We looked for the biaxial strain in the (001) plane that brings the strain normal to the plane of Ti2TaMoSi4 (Pmm2) to -0.8 % (tolerance 0.2 %), calculating with PET-OMAD-S in UPET 0.3.1. We can carry out calculations at -1.5, -0.75, +0.75 and +1.5 %, and at no other settings.

We started at +1.5 %, which gives -1.5 %.

The current value is too low. As a crystal that is stretched in a plane usually gets thinner across it, -0.75 % is the sensible next step, and it gives 1.1 %.

A straight line through the last two runs reaches the target at about +0.89 %. The nearest available setting is +0.75 %, which gives -0.8 %.

Close enough to -0.8 %, so the search is complete.